**Which pressure gives ZnNiPCl (I-4m2) the lattice parameter c we want**

What pressure puts the lattice parameter c of ZnNiPCl (I-4m2) at 12.65 Å? Within 0.02 Å is good enough. We try settings one by one with PBE in VASP. Runs are possible at 0, 1.5, 3 and 6 GPa. That's the full list.

Let's begin at 0 GPa. We get 12.74 Å. So far the value is too high. We know that pressure usually shortens the lattice parameters. So the next setting is 3 GPa. It gives 12.57 Å. A linear estimate from the last two runs says about 1.6 GPa. Closest available is 1.5 GPa. It gives 12.65 Å. That is close enough to 12.65 Å. The search is done after three runs.